The aim was to find which of 9 crystals of four elements has a volume per atom of 20.95 Å³ to within 0.40 Å³. Candidates were calculated one after another with VASP 6.6.1 at the PBEsol level.

The mean atomic mass of each candidate, which is already known, is listed in the following table.

```
candidate   structure  mean atomic mass (u)
Li12WMoN8       P-4m2                 21.60
Li2TaAgO4       P-6m2                 45.84
Nb2CrWN4         Amm2                 59.71
Zr6InCoSb       P-62m                 93.65
Li4ZnCdCl8      F-43m                 34.94
Al6Ni4CuPt         Pm                 54.61
MgZn2Te2Se      I-4m2                 81.54
AlGa2BN4          R3m                 29.16
MnNi5PdPt        Pmmm                 81.24
```

Candidates were selected with the help of earlier results for crystals of four elements, which show that a higher mean atomic mass mostly coincides with a larger volume per atom.

A value of 12.78 Å³ was obtained for the first candidate, Li2TaAgO4.

The value being below the target, the next candidate was MnNi5PdPt, which has a higher mean atomic mass (81.24 u). It gave 11.85 Å³.

With MnNi5PdPt, the result departed from the target despite the rule of thumb, so the mean atomic mass is evidently not decisive on its own. The search was then continued. A crystal with a higher mean atomic mass was required, since the result was too low. For Zr6InCoSb, with 93.65 u, the calculation yielded 20.69 Å³.

This crystal is therefore the one that was sought, and the search was ended.